The lattice parameter c of NbMoN2 (Imm2) should come to 5.023 Å, within 0.010 Å. I searched for the share of N replaced by S that does this, using PBEsol in VASP 6.6.1. Keep in mind that the settings are limited to 0, 6.25, 12.5 and 25 %.

The starting point was 25 %, which gave 5.209 Å.
The value from the first run was too high, and that run already used an extreme setting. So the search can only go one way. 6.25 % comes next and gives 4.994 Å.
The target sits between what 6.25 % and 25 % gave. A run at 12.5 %, between them, gave 5.057 Å.
6.25 % and 12.5 % are neighbours among the settings. The target of 5.023 Å lies between their results, but neither is within the tolerance. The closest is 6.25 %, with 4.994 Å. A straight line between the two reaches the target at about 9.1 %.

This table sums up the runs above, in order.

\begin{tabular}{lr}
\hline
share replaced (\%) & c (Å) \\
\hline
25 & 5.209 \\
6.25 & 4.994 \\
12.5 & 5.057 \\
\hline
\end{tabular}